Finding the biaxial strain in its plane that gives a target mean nearest-neighbour distance for ZrTiTe4 (single layer)

Question: at what biaxial strain in its plane does the mean nearest-neighbour distance of ZrTiTe4 (single layer) reach 2.7803 Å, within 0.0005 Å? I answered this with PBEsol calculations in GPAW. Only -0.75, 0, +0.75 and +1.5 % can be run, and nothing in between.

At 0 % the result is 2.7836 Å.
Current result: too high. Stretching a crystal usually moves its atoms apart, so the correction points one way, and −0.75 % is the next run. It gives 2.7806 Å.
The target was 2.7803 Å, and this result is within the tolerance, which ends the search.